Setting the strain along [111] under uniaxial stress for a target volume per atom in ScBi (rock salt)

We look for the strain along [111] under uniaxial stress that gives ScBi (rock salt) a volume per atom of 26.103 Å³, within 0.006 Å³, using PBEsol calculations in GPAW 26.7.0. The available runs cover -0.5, 0, +0.5 and +1 % and nothing in between.

Starting from 0 %, the calculation gives 26.142 Å³.

The value so far is too high. Since stretching a crystal usually gives it more volume, the next setting to try is -0.5 %, which gives 26.101 Å³. The value meets the target of 26.103 Å³ within the tolerance. The search is complete after two runs.